The biaxial strain in the (0001) plane that gives Sc2TiAgN4 (P-6m2) a chosen volume per atom

Calculations with PET-OMAD-S, run in UPET, were used to find the biaxial strain in the (0001) plane that brings the volume per atom of Sc2TiAgN4 (P-6m2) to 12.55 Å³, allowing a deviation of 0.01 Å³. Calculations for this entry are available only at -1.5, -1, -0.5 and 0 %.

The first run, at 0 %, gives 12.70 Å³. The value so far is too high, and since stretching a crystal usually gives it more volume, the next setting to try is -0.5 %, which gives 12.63 Å³. By a linear estimate from the last two runs, the target should lie near -1.07 %. Using the closest available setting, -1 %, gives 12.55 Å³. The result lies within the allowed deviation from the target, so the search ends after three runs.